Among 12 crystals that contain tin, we look for one with a volume per atom of 13.429 Å³ ± 0.700 Å³. Candidates are calculated one by one with PBE in VASP.

Known beforehand is the mean atomic mass of every candidate:

| candidate | mean atomic mass (u) |
|---|---|
| Ba2ZrSnO6 (Fm-3m) | 58.1 |
| ZnSnSe2 (P4/mmm) | 85.5 |
| CdSnSb2 (R3m) | 118.7 |
| InCuSn (I4/mmm) | 99.0 |
| SnPb (R-3m) | 163.0 |
| HfSnSO3 (Cm) | 62.9 |
| Ca3SnO (Pm-3m) | 51.0 |
| LiPd2Sn (Heusler) | 84.6 |
| Ni3SnPbS2 (R-3m) | 80.9 |
| Ni2AuSn (Heusler) | 108.3 |
| Sn4Sb2BrCl (P2/m) | 104.2 |
| Ba3Ti2SnO9 (P4/mmm) | 51.4 |

The choice uses a trend from earlier results for crystals that contain tin: where the mean atomic mass is higher, the volume per atom is mostly larger.

1. First candidate: InCuSn, with 22.139 Å³.
2. The value exceeds the target, so the choice moves to a lower mean atomic mass. HfSnSO3 (62.9 u) gives 14.855 Å³.
3. A straight line through the last two results puts the target at a mean atomic mass of about 55.8 u. Of those left, Ba2ZrSnO6 (58.1 u) is nearest and gives 14.909 Å³.
4. Against the rule of thumb, the result for Ba2ZrSnO6 lies further from the target. Mean atomic mass alone does not decide the outcome, and the search goes on. To lower the result, the next crystal has a lower mean atomic mass: Ba3Ti2SnO9, 51.4 u, giving 13.647 Å³.

That is the crystal we were looking for, found after four runs.